Question: which of 11 crystals that contain nitrogen reaches a band gap of 4.176 eV, within 0.100 eV? I answer it one calculation at a time, with PBE+D3(BJ) in VASP 6.6.1. Before computing the values, I relaxed the structures with PBEsol.

The table gives the known mean atomic mass of every candidate.

| candidate | structure | mean atomic mass (u) |
|---|---|---|
| Si3N4 | I-43d | 20.0 |
| Al2GaInN4 | Pm | 36.8 |
| InTlPN | R3m | 91.0 |
| Al3BN4 | P-43m | 18.5 |
| AlGaInN3 | Cm | 42.3 |
| Ga2InN3 | Cmc2_1 | 49.4 |
| Si2N2O | Cmc2_1 | 20.0 |
| AlB2N3 | Cmc2_1 | 15.1 |
| Ge3N4 | P31c | 39.1 |
| Al2GaInN4 | Aem2 | 36.8 |
| Ge2SiN4 | R3m | 32.8 |

My choice follows earlier results for crystals that contain nitrogen, in which the band gap is mostly smaller where the mean atomic mass is higher. Starting with InTlPN: 0.000 eV. Too low a result was obtained, and the next candidate, Ge2SiN4, was picked for its lower mean atomic mass of 32.8 u. Its result is 2.035 eV. That is below the target. Next is AlB2N3, with a lower mean atomic mass of 15.1 u. Result: 4.149 eV. This crystal fits, which ends the search.